We search for the biaxial strain in the (001) plane that gives Sr2TiNbO6 (P4/mmm) a mean nearest-neighbour distance of 2.131 Å within 0.001 Å. The mean nearest-neighbour distance is calculated with r2SCAN in the unnamed code. Only the settings 0, +1.5, +3 and +4.5 % are available for calculation.

The first run, at +4.5 %, gives 2.160 Å.

The search has so far given a value that is too high. We used the fact that stretching a crystal usually moves its atoms apart to choose the next setting. That setting is +1.5 %. The result is 2.141 Å.

A linear estimate from the last two runs places the target near -0.1 %. The run at 0 %, the nearest available setting, gives 2.131 Å.

The target is met within the tolerance. The search ends with this run.